## Adjusting biaxial strain in the (001) plane to reach a target strain normal to the plane in GaSb (zinc blende)

At which biaxial strain in the (001) plane does the strain normal to the plane of GaSb (zinc blende) come to 0.8 %, to within 0.2 %? This question is addressed through LDA calculations carried out in SIESTA. It should be noted that results can be obtained only at -2, -1, +1 and +2 %.

The initial run was made at -2 % and produced 1.8 %.

Because a crystal that is stretched in a plane usually gets thinner across it, a value that is too high indicates which side of the range to pursue. The run at +1 % was chosen on that basis and yields -0.9 %.

A linear estimate from the last two results places the target at about -0.9 %. The run was made at -1 %, the closest setting available, and yielded 0.9 %.

The tolerance is met, and the search is accordingly closed.